### Screening crystals that contain silicon for a target value of band gap

Among 13 crystals that contain silicon, we look for one whose band gap comes to 5.574 eV within 0.200 eV, calculating the band gap with PBE+D2 in Quantum ESPRESSO 7.5 for one candidate after another. The geometries on which these values rest were obtained earlier by relaxation with PBE. Each candidate's mean atomic mass is known beforehand, as the following table shows.

| candidate | structure | mean atomic mass (u) |
|---|---|---|
| BeSiAs2 | I-42d | 47 |
| Si3Ge | R3m | 39 |
| Si3N4 | P31c | 20 |
| Si3Sn | R3m | 51 |
| SiO2 | P6_222 | 20 |
| TiSi | Pnma | 38 |
| MnSi | zinc blende | 42 |
| Si5GeN8 | Pm | 23 |
| ScCo4Si | P-6m2 | 51 |
| TiSi2O6 | C222 | 22 |
| Si3C | R3m | 24 |
| SiO2 | fluorite | 20 |
| Si4SnC5 | P3m1 | 29 |

Earlier results for crystals that contain silicon show that those with a higher mean atomic mass mostly have a smaller band gap. This guides the choice among the candidates. The search starts with Si3C, and the result is 0.000 eV. This is too low, so a crystal with a lower mean atomic mass comes next: SiO2 (P6_222), whose mean atomic mass is 20 u. It gives 5.567 eV. This meets the target 5.574 eV within the tolerance, and the search among the crystals concludes after two runs.